For K4Sb3 (Cmcm), the share of Sb replaced by P is changed until the mean nearest-neighbour distance is 2.9302 Å, within 0.0200 Å. All runs are done with PET-MAD-S 1.6 in UPET. Only the values 0, 16.7, 66.7, 83.3 and 100 % can be sampled in the calculations.

At 16.7 %, the first run gives 3.1882 Å. Too high so far. To find the direction, a second run is made at 66.7 %, giving 3.0238 Å. From a straight line through the last two points, the target lies at about 95 %. The run at 100 % gives 2.8399 Å. The last two runs, joined by a straight line, point to about 84 %. At 83.3 %, the nearest available setting, the result is 2.9262 Å. This is within the tolerance of the target. The search ends here.